We looked for the biaxial strain in the (11-20) plane at which the mean nearest-neighbour distance of Zr3HfMo2N6 (P-3m1) comes to 2.241 Å, give or take 0.001 Å. All runs were done with PET-MAD-S 1.6 in UPET 0.3.1. We only have calculations at -1, -0.5, 0, +0.5 and +1 %, so those are the settings to choose from.

The first run, at 0 %, gives 2.247 Å. So far the result is too high. We know that stretching a crystal usually moves its atoms apart, so the search moves to -0.5 %. That run gives 2.241 Å. It is within the tolerance, so the search is done after two runs.